We search for the pressure that brings the lattice parameter c of Li6AlIn5 (P3m1) to 11.3616 Å, allowing 0.0300 Å, using PET-OMAD-S in UPET. Runs are possible only at 0, 2.5, 5 and 10 GPa, so the answer is limited to these settings.

We start at 0 GPa and obtain 11.5971 Å. Setting 5 GPa is tried next and gives 11.2112 Å. The choice follows from the last result being too high, since pressure usually shortens the lattice parameters. Drawing a straight line through the last two points gives about 3.1 GPa. The nearest setting we can use, 2.5 GPa, yields 11.3809 Å. The result is close enough to 11.3616 Å, and no further runs are needed.